## Screening films with (10-10) faces that contain fluorine for a chosen value of electron affinity

I want to find which of 8 films with (10-10) faces that contain fluorine has an electron affinity of 1.5 eV, within 0.2 eV. I calculate the electron affinity one candidate at a time with HSE06@PBE in GPAW 26.7.0. The geometries come from an earlier relaxation with PBEsol. The band gap of each candidate is known from earlier calculations:

```
candidate	crystal structure	film	band gap (eV)
SrCa2F6(10-10)	P-3m1	13.6 Å	7.7
Ba3Cl5F(10-10)	–	14 Å, F at the surface	6.2
BaCa2F6(10-10)	P-3m1	10.5 Å	7.7
K2GeF6(10-10)	P-3m1	9.7 Å	8.3
Li2HfF6(10-10)	P-31m	17.2 Å	9.7
LiAuF6(10-10)	R-3	4.3 Å	2.4
LuF3(10-10)	P-3m1	13.2 Å	9.9
GaF3(10-10)	R-3c	7.2 Å	5.9
```

Earlier results for films with (10-10) faces that contain fluorine show that those with a larger band gap mostly have a smaller electron affinity. I use this to guide the choice.

The first run, on BaCa2F6(10-10), gives 1.0 eV. Too low, so I move to a smaller band gap and pick Ba3Cl5F(10-10) (6.2 eV). The result is 1.6 eV. The result is close enough to 1.5 eV, which makes this the crystal I was after.